Adjusting share of Li replaced by K to reach a chosen lattice parameter a in LiNbO3 (R3c)

Goal for LiNbO3 (R3c): find the share of Li replaced by K that gives a lattice parameter a of 5.60 Å, to within 0.01 Å. Runs are done in SIESTA at the LDA level. The available settings are 0, 25, 50, 75 and 100 %, and no others can be run.

Starting at 50 %, the calculation gives 5.45 Å. Too low so far, and one run does not show which way to go. A second run at 75 % gives 5.57 Å. Moving further in the same direction, to 100 %, gives 5.60 Å. Target reached, and the search ends after three runs.